## Screening crystals of space group Imma that contain aluminium by maximum zone-centre phonon frequency without LO shift

This search goes through 11 crystals of space group Imma that contain aluminium looking for a maximum zone-centre phonon frequency without LO shift of 349 cm⁻¹ within 20 cm⁻¹. The maximum zone-centre phonon frequency without LO shift of each candidate comes from a separate MACE-MPA-0 calculation in MACE.

For reference, the candidates and their mean nearest-neighbour distances from earlier calculations are:

| candidate | mean nearest-neighbour distance (Å) |
|---|---|
| AlCuPt | 2.511 |
| AlCuMo | 2.518 |
| TaAlCu | 2.588 |
| LuZr2AlO7 | 2.083 |
| TiTaAl4 | 2.722 |
| ScAlO3 | 1.928 |
| MgAlInO4 | 1.995 |
| ZrTaAl4 | 2.777 |
| YAlO3 | 1.976 |
| AlCuW | 2.533 |
| AlNiCu | 2.485 |

Previous results for crystals of space group Imma that contain aluminium show maximum zone-centre phonon frequency without LO shift mostly decreasing as mean nearest-neighbour distance increases, so the candidates are chosen with that in mind. For YAlO3, the first candidate, we get 743 cm⁻¹. We need to come down, so we try TiTaAl4, whose mean nearest-neighbour distance of 2.722 Å is larger. The calculation gives 341 cm⁻¹. Since the value is within the tolerance, this is the crystal the search was meant to find.